The question is which of 10 crystals of three elements reaches a shear modulus of 13.9 GPa, to within 2.0 GPa. Each candidate is calculated separately with PBEsol, using VASP. From earlier calculations, the volume per atom of every candidate is already known:

```
candidate	structure	volume per atom (Å³)
CuWO3	cubic perovskite	11.53
CdSnSb2	I-42d	34.28
LaPd2Pb	P4/mmm	21.45
Li2AuGe	F-43m	14.50
BaSiO3	Amm2	13.15
Sc3GaN4	Cm	12.73
Cd2HgSe3	P3m1	28.51
CaMg2Bi2	P-3m1	29.45
Mg2TeSe	Pmn2_1	29.52
Al2SbP	P3m1	24.59
```

For crystals of three elements, earlier results give a useful rule: when the volume per atom is larger, the shear modulus is mostly lower. The choice below follows this rule.

1. The first candidate is LaPd2Pb. Its shear modulus comes out as 20.0 GPa.
2. The result is above the target. The next choice is a crystal with a larger volume per atom: Al2SbP, at 24.59 Å³. It gives 34.0 GPa.
3. For Al2SbP, the value went the wrong way, contrary to the rule of thumb. This shows that the volume per atom is not the only factor. We continue. To lower the result, we choose a larger volume per atom. The candidate Mg2TeSe (29.52 Å³) gives 12.6 GPa.

This matches the target of 13.9 GPa within the tolerance, so this crystal is the one we are looking for.